Which of 12 crystals that contain tin comes to a formation energy of -0.8911 eV/atom, within 0.1000 eV/atom, is found by calculating the candidates one after another with PBE in Quantum ESPRESSO. Earlier calculations already provide the volume per atom of each candidate, as listed below.

| candidate | structure | volume per atom (Å³) |
|---|---|---|
| SrAl2SnO6 | R32 | 10.8 |
| KLaSn2O6 | P4/mmm | 13.9 |
| In2AuSn | P3m1 | 25.5 |
| NiRh2Sn | Heusler | 14.9 |
| Si4Ge5Sn | I-4m2 | 23.4 |
| SnPb3TeS3 | P4/mmm | 28.6 |
| Li2SnPb | Heusler | 21.6 |
| Li2ZnSnS4 | I-42m | 21.7 |
| CdSn2S3 | P-3m1 | 23.7 |
| SiGeSn2 | C2/m | 28.6 |
| La6SnPb | P4/mmm | 32.7 |
| CaTi2SnO6 | P4/mmm | 12.0 |

Earlier results for crystals that contain tin show that those with a larger volume per atom mostly have a higher formation energy as well. This trend guides the choice among the candidates.

1. Starting with SrAl2SnO6, we find a formation energy of -2.3975 eV/atom.
2. The result is below the target. Turning to a crystal with a larger volume per atom, we pick Li2ZnSnS4 (21.7 Å³) and get -0.9046 eV/atom.

The value now falls within the accepted range around the target, so this is the crystal the search was after.